This section searches 11 crystals that contain selenium for one with a band gap of 1.799 eV. A deviation of 0.040 eV is allowed. Each candidate is calculated separately with r2SCAN0 in VASP. The atomic positions and cells were relaxed with HSE06 beforehand.

For all candidates, the mean atomic mass is already available. The following table lists it.

| candidate | mean atomic mass (u) |
|---|---|
| Zn3Cd2Se4S (R3m) | 76.89 |
| Na4TiZn2SnSe6S2 (Cm) | 57.95 |
| Al4HgAs4Se (R3m) | 68.72 |
| AlGaAg2Se4 (I-4) | 78.54 |
| AlGaCu2Se4 (I-4) | 67.46 |
| ZnAl4As4Se (R3m) | 55.20 |
| AlGaAu2Se4 (I-4) | 100.82 |
| GaCuSe2 (I-42d) | 72.80 |
| Na2TiZnSe3S (Cm) | 53.52 |
| Zn3Hg2Se4S (R3m) | 94.53 |
| GaInCuAgSe4 (I-4) | 83.98 |

Earlier results for crystals that contain selenium show a trend. Those with a higher mean atomic mass mostly have a smaller band gap. We use this to guide the choice.

The search begins with GaCuSe2. Its band gap is 2.226 eV. This result is too high. So the next candidate should have a higher mean atomic mass. I chose GaInCuAgSe4, with a mean atomic mass of 83.98 u. It gives 1.919 eV. The last result is above the target. So I looked for a higher mean atomic mass. Zn3Hg2Se4S has a mean atomic mass of 94.53 u and gives 1.810 eV. The result lies within the tolerance. This crystal is the answer, found after three runs.